# Finding the share of Al replaced by In that gives AlSiCN (P3m1) a target density

We ask at which share of Al replaced by In the density of AlSiCN (P3m1) reaches 3.79 g/cm³, within 0.20 g/cm³, and answer with PBE0 calculations in VASP 6.6.1. Runs are available at 0, 33.3, 66.7 and 100 % and at no other setting.

The first run, at 33.3 %, gives 4.17 g/cm³.

The result is too high. One point does not fix the direction, so we test 0 %, which yields 3.26 g/cm³. Between 0 % and 33.3 %, two adjacent settings, the result passes through 3.79 g/cm³. Neither setting comes within the tolerance, and the search ends here. 33.3 % lies closest with 4.17 g/cm³. A straight line through both results meets the target at about 19 %.